This record addresses the following question: at which biaxial strain in the (001) plane does the mean nearest-neighbour distance of SmAsSe (P4/nmm) reach 2.87 Å, within 0.01 Å? The answer is determined by calculations with SevenNet-0 in SevenNet. Calculations are available only at the following settings: -3.6, -2.4, -1.2 and 0 %.

Starting at 0 %, the value obtained is 2.90 Å. As stretching a crystal usually moves its atoms apart, and the value obtained so far was too high, the search continued with -1.2 %. The result was 2.87 Å. The search therefore ends, having required two runs in total.